Target: volume per atom of HfTi3N2 (Pmn2_1) equal to 12.97 Å³, tolerance 0.03 Å³. Variable: biaxial strain in the (001) plane. Method: PET-OMAD-S. Program: UPET. Runs are available only at the following settings: -2.4, -1.2, 0, +1.2 and +2.4 %.

At 0 %, the calculated value is 12.79 Å³.

Because stretching a crystal usually gives it more volume, and the value obtained so far is too low, the search moves to +1.2 %. This run gives 12.97 Å³.

The tolerance is met. No further runs are made.